Finding the share of Hf replaced by Ti at which HfNiSn (half-Heusler) reaches a target density

The aim is the share of Hf replaced by Ti that brings the density of HfNiSn (half-Heusler) to 9.1 g/cm³, within 0.2 g/cm³. Calculations with PBEsol in VASP answer this. Calculations are available only at 0, 25, 50, 75 and 100 %.

The calculation at 75 % comes first and gives 8.3 g/cm³.

Too low, but with one run the direction is unknown. A second run at 50 % gives 9.1 g/cm³.

This is within tolerance of the target, and the search ends.